The search covers 11 crystals of three elements, with the goal of a maximum zone-centre phonon frequency without LO shift of 888.9 cm⁻¹ to within 30.0 cm⁻¹. Candidates are calculated one by one with r2SCAN as implemented in VASP 6.6.1. Values of the volume per atom for the candidates are known from earlier calculations and are collected below.

```json
[
  {"candidate": "ScTlSe2", "structure": "R-3m", "volume per atom (Å³)": 26.216},
  {"candidate": "YRu2Si2", "structure": "I4/mmm", "volume per atom (Å³)": 16.596},
  {"candidate": "Ca3PN", "structure": "Pm-3m", "volume per atom (Å³)": 20.909},
  {"candidate": "HfSiO4", "structure": "Cmmm", "volume per atom (Å³)": 10.069},
  {"candidate": "Pb2TeSe", "structure": "P4mm", "volume per atom (Å³)": 32.706},
  {"candidate": "Hg2TeSe", "structure": "R3m", "volume per atom (Å³)": 32.612},
  {"candidate": "Au4SO", "structure": "P-43m", "volume per atom (Å³)": 20.587},
  {"candidate": "CsCaF3", "structure": "cubic perovskite", "volume per atom (Å³)": 18.485},
  {"candidate": "MnPtSi", "structure": "half-Heusler", "volume per atom (Å³)": 16.491},
  {"candidate": "SrMg2N2", "structure": "P-3m1", "volume per atom (Å³)": 14.331},
  {"candidate": "Si7GeC8", "structure": "F-43m", "volume per atom (Å³)": 10.519}
]
```

In earlier results for crystals of three elements, those with a larger volume per atom mostly had a lower maximum zone-centre phonon frequency without LO shift. The search relies on this trend when choosing candidates.

Starting with Au4SO, the search obtains a maximum zone-centre phonon frequency without LO shift of 536.6 cm⁻¹.

This is too low, so the next candidate should have a smaller volume per atom: HfSiO4, with 10.069 Å³. It gives 878.0 cm⁻¹.

Since this result is within the tolerance of the target value, the search among the candidates is complete.